The question here is at which biaxial strain in the (001) plane the strain normal to the plane of SnS (Pnma) reaches -1.69 %, within 0.40 %. We'll answer it with MACE-MPA-0 calculations in MACE. The runs are limited to -3, -1.5, +1.5 and +3 %, with nothing in between.

First try: -1.5 %, which gives 1.90 %.

We know that a crystal that is stretched in a plane usually gets thinner across it. With the current value too high, the sensible next step is +3 %, and that gives -3.42 %.

A linear estimate based on the last two runs says about +1.5 %. The nearest setting we have is +1.5 %, giving -1.65 %.

That's on target: +1.5 % gives -1.65 %, and it took three runs in total.